The lattice parameter a of ZrSe2 (single layer) was calculated with UPET 0.3.1 at the PET-OMAD-S level for several values of the share of Se replaced by S, until a value of 3.72 Å was reached within 0.01 Å. Only the settings 0, 33.3, 66.7, 83.3 and 100 % could be sampled in the calculations.

A value of 3.69 Å resulted from the initial run at 33.3 %. The value was too low. To establish the direction of the change, a further run was carried out at 66.7 %, which gave 3.66 Å. Since the previous change moved the result away from the target, the next run was made on the opposite side, at 0 %, yielding 3.72 Å. The target of 3.72 Å is thus met within the tolerance, and the search was concluded after three runs.